Here 10 crystals that contain phosphorus are searched for a minimum optical phonon frequency of 64.36 cm⁻¹, within 2.00 cm⁻¹, with one candidate at a time calculated by r2SCAN+D4 in VASP. The table below summarises the volume per atom of the candidates, known from earlier calculations.

```
candidate         volume per atom (Å³)
Ga2AsP (P3m1)                    21.21
AlP (wurtzite)                   20.31
GaAlP2 (P3m1)                    20.18
GaP (wurtzite)                   20.01
In2AsP (P-4m2)                   26.80
Ga2AsP (P-4m2)                   21.21
AlInP2 (P3m1)                    22.75
In2AsP (P3m1)                    26.81
AlB2AsP2 (I-4m2)                 14.95
InP (wurtzite)                   25.48
```

Among crystals that contain phosphorus, a larger volume per atom has mostly gone with a lower minimum optical phonon frequency in earlier results, and this guides the search.

Calculated first, Ga2AsP (P-4m2) gives 110.08 cm⁻¹.

That is too high, so a crystal with a larger volume per atom comes next: In2AsP (P-4m2), whose volume per atom is 26.80 Å³. It gives 63.37 cm⁻¹.

Since this is within the tolerance of the target value, this crystal is the one that was looked for, found after two runs.